Selecting from films with (010) faces that contain phosphorus by target electron affinity

Among 9 films with (010) faces that contain phosphorus, the task is to find a crystal whose electron affinity is 5.0 eV to within 0.1 eV. The electron affinity is calculated with PBE, in SIESTA, candidate by candidate. The geometries used were relaxed with PBEsol in advance.

Below is the band gap of each candidate, taken from earlier calculations.

| candidate | crystal structure | film | band gap (eV) |
|---|---|---|---|
| AlGaIn2As3P(010) | Cm | 10.3 Å | 0.937 |
| Al6SbAs3P2(010) | Cm | 18.1 Å | 0.672 |
| Al2Ga3AsP4(010) | Cm | 5.8 Å | 0.377 |
| Ga2InP3(010) | Imm2 | 5.9 Å | 0.206 |
| AlGaAsP(010) | Pmc2_1 | 13.6 Å | 1.049 |
| AlBP2(010) | Cm | 6.6 Å | 0.873 |
| Al3In2As4P(010) | Imm2 | 4.1 Å | 1.707 |
| Si2P2S(010) | Cmc2_1 | 12.5 Å | 1.240 |
| AlIn4Sb2P3(010) | R3m | 8.6 Å | 1.098 |

The choice is guided by earlier results for films with (010) faces that contain phosphorus: where the band gap is larger, the electron affinity is mostly smaller. First comes Al3In2As4P(010). Its electron affinity is 3.4 eV. That is too low. The next candidate has a smaller band gap: Al2Ga3AsP4(010) (0.377 eV), which gives 5.0 eV. This crystal is the one sought, and the search ends.